Finding the share of S replaced by Te that gives PbS (rock salt) a chosen lattice parameter a

Calculations with rev-vdW-DF2 in CP2K 2026.2 are used to answer one question: at which share of S replaced by Te does PbS (rock salt) reach a lattice parameter a of 6.56 Å, within 0.02 Å? Not every setting can be computed. The runs are limited to 0, 25, 50, 75 and 100 %.

The search begins at 50 %, and this run gives 6.36 Å. That is too low. One run does not show which way to go, so a second run follows at 0 %. It gives 6.05 Å. Drawing a straight line through the last two results, we expect the target near 82 %. We run at 75 %, the closest setting available, and obtain 6.49 Å. The change helped, yet the target is still ahead. The next run, at 100 %, yields 6.60 Å. We have now tried 75 % and 100 %, which sit next to each other among the settings. Their results lie on either side of 6.56 Å, but neither is close enough. The best we can report is 100 %, with 6.60 Å. A straight line between the two points meets the target at roughly 91 %.

For reference, all of these runs are collected in the table that follows. They appear in the order in which they were carried out.

| share replaced (%) | a (Å) |
|---|---|
| 50 | 6.36 |
| 0 | 6.05 |
| 75 | 6.49 |
| 100 | 6.60 |